We look for the biaxial strain in the (001) plane that brings the minimum optical phonon frequency of CuSe (P4/nmm) to 102 cm⁻¹ (tolerance 1 cm⁻¹), using PBE+D3(BJ) in VASP. Runs are possible only at 0, +0.8, +1.6 and +2.4 %.

The first run, at 0 %, gives 112 cm⁻¹.

The opening run takes an extreme setting. Its value comes out too high, so only the settings on one side stay in play. Next is +1.6 %, which gives 103 cm⁻¹.

This meets the target of 102 cm⁻¹ within the tolerance, and the search stops.